This entry records a search for the share of Te replaced by Se that brings the density of Cd3HgTe3S (R3m) to 6.267 g/cm³, with a tolerance of 0.005 g/cm³. Each run uses Stillinger-Weber in LAMMPS. The settings open to calculation are limited to 0, 33.3, 66.7 and 100 %.

A first run at 100 % yields 6.191 g/cm³. With the first result too low at an end of the range, only one side of the settings was left to try. Setting 66.7 % came next and yielded 6.235 g/cm³. The last two runs, joined by a straight line, reach the target at approximately 42 %. The next run is therefore at 33.3 %, which gives 6.270 g/cm³. As this is within the tolerance around the target, the search ends.